For BaZn2As2 (Pnma), the strain along [100] under uniaxial stress required to bring the uniaxial stress to -1.05 GPa, within 0.20 GPa, was established by a series of LDA calculations with GPAW 26.7.0. Runs can be performed only at the settings -3, -1.5, +1.5 and +3 %, and no intermediate values are accessible.

A value of 0.81 GPa resulted from the initial run at +1.5 %. The value obtained so far was too high. Since more stretching needs more tensile stress, the search moved to -3 %, which gave -2.18 GPa. The target is reached at about -1.3 % according to a straight line through the last two results. At -1.5 %, the closest available setting, -1.09 GPa was found. This result agrees with the target within the tolerance, so that no further runs were required.